Using UPET and PET-OMAD-S, a series of runs was performed on Mg2Pb (antifluorite) to locate the share of Pb replaced by Ge at which its mean nearest-neighbour distance equals 2.7944 Å within 0.0100 Å. The available settings are limited to 0, 25, 50, 75 and 100 %.

Starting at 50 %, the calculation returns 2.8229 Å. This is above the target. Since a single run does not show which direction to take, a second run is made at 100 %, giving 2.7535 Å.

According to a straight line through the last two values, the target should be met at roughly 71 %. The run at 75 %, the nearest setting available, gives 2.7911 Å. The result is within the tolerance, so no further runs are needed. The search required three runs in total.

The runs described above are listed below in the order in which they were carried out.

```
share replaced (%)  mean nearest-neighbour distance (Å)
50                                               2.8229
100                                              2.7535
75                                               2.7911
```